## Searching crystals with the rock-salt structure for a given density

The task in this entry is to find, among 10 crystals with the rock-salt structure, one whose density is 12.3 g/cm³ within 0.3 g/cm³. Each candidate is calculated separately with vdW-DF in VASP.

The mean atomic mass of each candidate is already known and is listed below.

\begin{tabular}{lr}
\hline
candidate & mean atomic mass (u) \\
\hline
MoP & 63 \\
CdO & 64 \\
HfC & 95 \\
PbTe & 167 \\
BaS & 85 \\
PbS & 120 \\
ScS & 39 \\
AuPd & 152 \\
PbSe & 143 \\
YSb & 105 \\
\hline
\end{tabular}

In earlier results for crystals with the rock-salt structure, crystals with a higher mean atomic mass mostly had a higher density. I rely on this when picking the next candidate.

A first calculation, for CdO, gives a density of 7.5 g/cm³. The value falls short of the target. Next comes PbS, with a higher mean atomic mass of 120 u, and it gives 7.0 g/cm³. With PbS the value moved the wrong way, which shows that mean atomic mass is not the only factor. I carry on. Since the result lies below the target, I choose a candidate with a higher mean atomic mass. It is AuPd (152 u), and the result is 12.3 g/cm³. This crystal fits 12.3 g/cm³, and it ends the search after three runs.